From a set of 11 films that contain titanium, a crystal with a density of states near the Fermi level of 0.39 states/eV per atom, allowing a deviation of 0.02 states/eV per atom, is to be found. Each candidate is calculated individually in VASP at the PBEsol level. For each candidate, the mean nearest-neighbour distance obtained in earlier calculations is shown below.

| candidate | crystal structure | film | mean nearest-neighbour distance (Å) |
|---|---|---|---|
| Ti3CN2(010) | Cmmm | 19.1 Å | 2.08 |
| Zr2HfTiN2(010) | Amm2 | 15.2 Å | 2.16 |
| TiNi3(0001) | P6_3/mmc | 6.2 Å | 2.47 |
| Ti2NCl(10-10) | P-3m1 | 7.9 Å | 2.14 |
| HfTiC(010) | Cmmm | 15.3 Å | 2.15 |
| TiMo5(100) | P2/m | 10.9 Å | 2.59 |
| TiZn3(111) | Cu3Au type | 11.1 Å | 2.68 |
| TiAl2Cu(100) | Pmn2_1 | 6.2 Å | 2.56 |
| TiTaC2(001) | – | 9 Å, Ti at the surface | 2.12 |
| TiAl5AgW2(010) | Fmm2 | 6.7 Å | 2.64 |
| TiNbO4(100) | I-4m2 | 3.9 Å | 1.87 |

For films that contain titanium, it is known from earlier results that a larger mean nearest-neighbour distance is mostly accompanied by a higher density of states near the Fermi level. This trend is used to select the next candidate.

A first calculation is made for Ti2NCl(10-10), yielding 0.58 states/eV per atom. A smaller mean nearest-neighbour distance is sought in the next candidate because the last result lies above the target. This leads to TiNbO4(100), with 1.87 Å, which gives 0.39 states/eV per atom. The target is thereby met within the tolerance, and this crystal is taken as the one looked for.